Locating the biaxial strain in the (001) plane at which InAs (zinc blende) attains a required density

At which biaxial strain in the (001) plane does the density of InAs (zinc blende) come to 5.63 g/cm³ within 0.01 g/cm³? This was determined from a series of GFN1-xTB calculations performed with tblite 0.8.0. Runs are available at -2, -1, 0, +1 and +2 % and at no other settings.

The initial setting of 0 % results in 5.59 g/cm³. Because stretching a crystal usually lowers its density, a result that is too low points towards -2 %. The calculation at that setting gives 5.66 g/cm³. The last two values, joined by a straight line, point to about -1.1 %. Since -1 % is the closest available setting, it was used next and gives 5.63 g/cm³. This meets the target within the tolerance, and the search is therefore complete.

A full record of the runs, in the order in which they were made, is given below.

\begin{tabular}{lr}
\hline
strain (\%) & density (g/cm³) \\
\hline
0 & 5.59 \\
-2 & 5.66 \\
-1 & 5.63 \\
\hline
\end{tabular}